Using PBEsol in VASP 6.6.1, we look for the biaxial strain in its plane at which the mean nearest-neighbour distance of TiVTe2Se2 (single layer) equals 2.5513 Å to within 0.0010 Å. Only the settings -2, -1, 0, +1 and +2 % can be computed, and the search is restricted to these values.

At +2 %, the first calculation gives 2.5673 Å. The result so far is too high, and stretching a crystal usually moves its atoms apart. On that basis the search continues with +1 %, which returns 2.5620 Å. A linear estimate from the last two runs puts the target near −1.0 %. We run at −1 %, the closest setting available, and get 2.5514 Å. This meets the target of 2.5513 Å within the tolerance, so no further runs are needed.